## Selecting from crystals that contain germanium by minimum direct gap

Among 13 crystals that contain germanium, we seek a minimum direct gap of 1.240 eV, allowing a deviation of 0.100 eV. Calculations with PBEsol in VASP proceed one candidate at a time. The table below lists the mean nearest-neighbour distance for every candidate, taken from earlier calculations.

| candidate | structure | mean nearest-neighbour distance (Å) |
|---|---|---|
| Ge3PbTe2Se2 | C2/m | 2.848 |
| Si3Ge | P-4m2 | 2.368 |
| Cd2GeSn2O8 | C2/m | 1.998 |
| HfSi2GeO8 | P3 | 1.657 |
| TiGe3O8 | C2/m | 1.896 |
| HfGeSn2O8 | Pmmm | 2.004 |
| GeC | zinc blende | 1.976 |
| Hf2SiGeO8 | Pmmm | 1.916 |
| Si5Ge | Imm2 | 2.358 |
| ZnGeO3 | R3c | 1.900 |
| Si3Ge11 | R3m | 2.419 |
| SiGePb2O8 | Pm | 1.930 |
| Si4GeC5 | Imm2 | 1.891 |

The choice of the next candidate follows a trend seen in earlier results for crystals that contain germanium: a larger mean nearest-neighbour distance mostly comes with a smaller minimum direct gap.

The search starts with Ge3PbTe2Se2. Its minimum direct gap is 0.231 eV. Since the result falls short of the target, the next candidate has a smaller mean nearest-neighbour distance. We take Si3Ge11 (2.419 Å) and find 0.339 eV. This result is too low, so we turn to a crystal with a smaller mean nearest-neighbour distance: Si5Ge, whose mean nearest-neighbour distance is 2.358 Å. It gives 0.916 eV. Too low a value calls for a smaller mean nearest-neighbour distance. With 2.004 Å, HfGeSn2O8 fits, and its calculation yields 1.230 eV. This crystal matches the target 1.240 eV and ends the search after four runs.